## Volume per atom of MgSn5O6 (P4mm) as a function of biaxial strain in the (001) plane

This search looks for the biaxial strain in the (001) plane that gives MgSn5O6 (P4mm) a volume per atom of 18.332 Å³, with a tolerance of 0.030 Å³. All runs use rev-vdW-DF2 in VASP. The available settings are limited to -1.5, 0, +1.5 and +3 %.

The search starts at 0 %, which gives 17.923 Å³. So far the value was too low. The next setting, +3 %, lies on the side indicated by the fact that stretching a crystal usually gives it more volume. Its result was 18.348 Å³.

This meets the target of 18.332 Å³ within the tolerance, and the search stops after two runs. Interpolating between the runs places exactly 18.332 Å³ at about +2.89 %.